## Target density for OsTcO6 (P4/mmm): search over pressure

The pressure is sought at which OsTcO6 (P4/mmm) has a density of 6.111 g/cm³, to within 0.020 g/cm³. The density is calculated with RPBE using VASP 6.6.1. Calculations are available only at the following settings: 0, 4, 8 and 16 GPa.

At 0 GPa, the first run yields 5.886 g/cm³. It is known that pressure raises the density. As the value was too low, the search moved to 4 GPa, and the result was 5.995 g/cm³. The linear estimate from the last two runs is about 8.3 GPa. The run is made at 8 GPa, the nearest available setting, and gives 6.097 g/cm³. This meets the target within the tolerance. In total, three runs were needed.